The volume per atom of Si3GeO8 (C2) depends on the strain along [010] under uniaxial stress, and the task is to find the setting at which it equals 14.96 Å³ within 0.04 Å³. All calculations use PBEsol in VASP. Runs can be carried out only at -2.4, -1.2, 0, +1.2 and +2.4 %, so the answer has to be found among these settings.

Starting at 0 %, the calculation returns 14.78 Å³. So far the value is too low. Since stretching a crystal usually gives it more volume, the next setting should lie on the side that corrects this, and +2.4 % was chosen. It gave 15.15 Å³. A straight line through the last two results reaches the target at about +1.2 %. The nearest available setting is +1.2 %, which gives 14.96 Å³. The value now agrees with the target of 14.96 Å³ within the tolerance, and the search is complete after three runs.